Among 12 crystals that contain cadmium, one with a formation energy of -2.550 eV/atom, within 0.080 eV/atom, was sought. Each candidate was calculated in turn with MACE-MPA-0 in MACE. Before the search, the volume per atom of each candidate was already known from earlier calculations:

```
candidate,structure,volume per atom (Å³)
Zn5CdO6,P31m,13.1
Cd3Se2S,Cmc2_1,28.9
HfCdO3,Cm,12.9
Cd2Ag2AsPO8,Amm2,13.7
MnCdTe2,I-42d,34.9
Mg3CdO4,Amm2,13.9
Zn5Cd3S8,Cm,22.3
CdHgS2,R3m,26.7
MgCdSn2O4,Imm2,17.8
LiGa2Cd,P2/m,18.5
MgZn2CdTe4,P3m1,32.8
MgZn4CdO6,P3,13.0
```

Among crystals that contain cadmium, a larger volume per atom mostly went with a higher formation energy in earlier results, and the search made use of this.

Zn5Cd3S8 was taken as the first candidate. Its formation energy was -0.736 eV/atom. Being too high, this pointed to a crystal with a smaller volume per atom. The choice was HfCdO3, with 12.9 Å³, and it gave -2.592 eV/atom. With this, the crystal matching -2.550 eV/atom had been found, after two runs.